The question is this. At which biaxial strain in the (0001) plane does the volume per atom of ScGaIn2O6 (R3) reach 11.61 Å³, within 0.01 Å³? We answer it with calculations using PBEsol in VASP. The available settings are limited to -0.75, 0, +0.75 and +1.5 %. Other settings cannot be computed.

The search begins at 0 %, and this run gives 11.70 Å³. Here the result is too high. Since stretching a crystal usually gives it more volume, we can tell where to look rather than guess. The next run uses -0.75 %, and it yields 11.61 Å³. That value is near enough to the target, so we stop after two runs.